We look for the biaxial strain in the (001) plane at which Ta6NbC7 (Immm) has a strain normal to the plane of 0.43 %. A difference of 0.06 % is allowed. The runs use PBEsol in the unnamed plane-wave code. The available settings are -1, -0.5, +0.5 and +1 %. Runs at any other setting are not possible.

The first setting is +0.5 %. It gives −0.29 %.

So far the result is too low. Because a crystal that is stretched in a plane usually gets thinner across it, the next setting is −1 %. It gives 0.62 %.

The linear estimate from the last two runs is about −0.69 %. The closest setting we can use is −0.5 %. There the result is 0.31 %.

So none of the available settings works. The results for the neighbours −1 % and −0.5 % enclose 0.43 %, yet both lie outside the tolerance. The nearer one is −0.5 %, with 0.31 %. A straight line through both results reaches 0.43 % near −0.69 %.